## Finding the biaxial strain in the (001) plane that gives Ba2ZrTiO6 (P4mm) a chosen band gap

The aim here is to find the biaxial strain in the (001) plane at which the band gap of Ba2ZrTiO6 (P4mm) reaches 2.280 eV, to within 0.009 eV. This was done with calculations using PBE in VASP 6.6.1. It should be said that runs could only be carried out at -2, -1, 0, +1 and +2 %, and no intermediate settings were considered.

A first run was made at 0 %, and the result is 2.323 eV. Since this is too high and a single run gives no direction, a second run followed at -2 %, giving 2.418 eV. A linear estimate from the last two runs puts the target at roughly +0.9 %, so the next run was at +1 %, the closest setting available. It gives 2.276 eV. This is within the tolerance, so the search ended here.